At which pressure does the density of Ta2Mo2O11 (R-3m) reach 5.7 g/cm³, within 0.1 g/cm³? This question is answered by calculations with PBE+D3(BJ) in the unnamed plane-wave code. Each run must use one of the following settings: 0, 2, 4 and 8 GPa.

A first calculation is made at 0 GPa. The result is 5.1 g/cm³. Because the current value is too low and pressure raises the density, the setting is moved accordingly. The run at 2 GPa gives 5.4 g/cm³. According to a straight line through the last two points, the target lies at roughly 4.0 GPa. At 4 GPa, the nearest available setting, the value is 5.7 g/cm³. With this value the target of 5.7 g/cm³ is met within the tolerance, and the search is finished.